The target was a minimum optical phonon frequency of 91.3 cm⁻¹, within 3.0 cm⁻¹, among 11 crystals of four elements. Each candidate was calculated separately with PET-OMat-S in UPET 0.3.1. Before the search, the bulk modulus of each candidate was known from earlier calculations. The values were these.

```
candidate,structure,bulk modulus (GPa)
Ni2Pd2Si3Sn,Pm,132
Mn2Ni4PdPt,Pmm2,159
MgCdSeS,Pmm2,49
HfCo2NiSi4,Pm,158
HfTaWC3,I4mm,291
Al2In2SbAs3,R3m,51
HfTa3Al2C2,P3m1,173
Zn8Te3SeS4,P3m1,54
Hf2NiRuSi2,R-3m,135
BaSrPCl,P4/mmm,35
AlBAsN,P3m1,137
```

For crystals of four elements, earlier results showed that the minimum optical phonon frequency was mostly higher where the bulk modulus was higher. The search made use of this. Calculation began with Hf2NiRuSi2, whose minimum optical phonon frequency came out at 108.5 cm⁻¹. The result exceeded the target, and Ni2Pd2Si3Sn, whose bulk modulus was 132 GPa, was chosen for its lower bulk modulus. It gave 91.7 cm⁻¹. This crystal met the tolerance, and the search stopped after two runs.